The biaxial strain in the (110) plane at which the in-plane stress of NbP (I4_1md) reaches -16.64 GPa within 1.00 GPa is sought. It is determined by AM05 calculations with Quantum ESPRESSO 7.5. The settings available for runs are limited to -3, -1.5, +1.5 and +3 %.

The first run, at -1.5 %, gives -7.56 GPa.

It is known that more stretching needs more tensile stress. With the current value too high, -3 % was therefore chosen next, and -16.11 GPa was obtained. Since the target is reached within the tolerance, the search is complete.